This section searches 11 crystals with the Heusler structure that contain germanium for one with a mean nearest-neighbour distance of 2.6449 Å within 0.0090 Å. Each candidate's mean nearest-neighbour distance is calculated in turn with MACE-MPA-0, using MACE.

The table below lists the known mean atomic mass of each candidate.

| candidate | mean atomic mass (u) |
|---|---|
| Co2NiGe | 62.3 |
| FeCo2Ge | 61.6 |
| MnNi2Ge | 61.2 |
| Ni2RuGe | 72.8 |
| Ni2AuGe | 96.7 |
| Ni2HgGe | 97.7 |
| BeCo2Ge | 49.9 |
| TiCo2Ge | 59.6 |
| LiPd2Ge | 73.1 |
| TaRuGe2 | 106.8 |
| CrCo2Ge | 60.6 |

Previous results show a tendency, within crystals with the Heusler structure that contain germanium, for a higher mean atomic mass to go with a larger mean nearest-neighbour distance. This informs the order in which candidates are examined.

A first calculation, for TiCo2Ge, returns 2.5133 Å. Since the result is below the target, LiPd2Ge is chosen next for its higher mean atomic mass of 73.1 u. Its result is 2.6431 Å. With this the search is complete after two runs: this is the crystal required.